Using UPET 0.3.1 with PET-MAD-S 1.6, I searched for the biaxial strain in the (110) plane at which the mean nearest-neighbour distance of AlSb (zinc blende) comes to 2.6888 Å, within 0.0040 Å. For this check, the available settings are -3, -1.5, 0, +1.5 and +3 %, so the answer has to come from one of those.

Run 1 at +3 % comes out at 2.6972 Å.

Stretching a crystal usually moves its atoms apart. Given that the value is too high, 0 % is the sensible next setting, and it gives 2.6776 Å.

Drawing a straight line through the last two results puts the target near +1.7 %. I ran the nearest setting, +1.5 %, and got 2.6871 Å.

This one is inside the tolerance, and the search ends with three runs.

The table below lists every run so far, oldest first.

| strain (%) | mean nearest-neighbour distance (Å) |
|---|---|
| 3 | 2.6972 |
| 0 | 2.6776 |
| 1.5 | 2.6871 |